## AlBAs2 (R3m): adjusting the biaxial strain in the (0001) plane to reach a set Poisson's ratio

For AlBAs2 (R3m), we look for the biaxial strain in the (0001) plane at which the Poisson's ratio comes to 0.217, allowing a deviation of 0.001. Each run uses PBEsol in Quantum ESPRESSO. Calculations are available only at the following settings: -0.8, 0, +0.8 and +1.6 %.

At 0 %, the first result is 0.229.

One run cannot show whether to increase or decrease the setting, and the value is too high. At +1.6 % we obtain 0.217. We have reached the target of 0.217 within the tolerance, so we stop.